At which share of Ge replaced by Si does the longitudinal speed of sound of Ge (diamond) reach 8.02 km/s, within 0.20 km/s? This is answered by calculations with PBEsol in the unnamed plane-wave code. We can perform runs at 0, 37.5, 50, 87.5 and 100 %, but at no other settings.

Run 1 is made at 0 %. It gives 4.98 km/s.

The starting setting was the most extreme one available, and the value it produced was too low. It follows that the answer must lie among the settings on one side only. The next step therefore takes 37.5 %, with the result 5.93 km/s.

The last step was not yet far enough. The next setting, 50 %, lies beyond it and gives 6.32 km/s.

The value moved toward the target but did not reach it. Going further, to 100 %, gives 8.69 km/s.

From the last two results a linear estimate of 86 % follows. The nearest available setting to this is 87.5 %, which gives 7.89 km/s.

This value satisfies the tolerance, so the protocol stops at this point.